The task is to identify, from 11 crystals with the wurtzite structure, a crystal whose lattice parameter a equals 3.7598 Å within 0.0300 Å. I proceed candidate by candidate, calculating the lattice parameter a with PBEsol+D3 in SIESTA.

I list here the mean atomic mass of the candidates, a quantity already available for all of them.

| candidate | mean atomic mass (u) |
|---|---|
| InAs | 95 |
| CdO | 64 |
| BeTe | 68 |
| ZnTe | 96 |
| GaN | 42 |
| AlSb | 74 |
| ZnSe | 72 |
| ZnS | 49 |
| GaAs | 72 |
| MgTe | 76 |
| AlAs | 51 |

To choose among the candidates, I rely on a trend seen in earlier results for crystals with the wurtzite structure: where the mean atomic mass is higher, the lattice parameter a is mostly larger as well. The search starts with ZnTe. Its lattice parameter a is 4.2648 Å. As the value is too high, I went on to ZnSe, whose mean atomic mass of 72 u is lower. The calculation gives 3.9827 Å. On a linear estimate, the target corresponds to a mean atomic mass of about 53 u. Among the candidates not yet tried, AlAs is closest with 51 u. Its result is 4.0082 Å. Contrary to expectation, AlAs moves the result away from the target. The mean atomic mass is thus only a partial guide, but I keep to the search. Since the value exceeds the target, the next candidate should have a lower mean atomic mass. I chose GaN (42 u) and obtained 3.1786 Å. From the last two results, a linear estimate gives a mean atomic mass of about 48 u for the target. The candidate left with the closest mean atomic mass is ZnS (49 u), and it gives 3.7555 Å. With this, I have found the crystal sought. The search took five runs.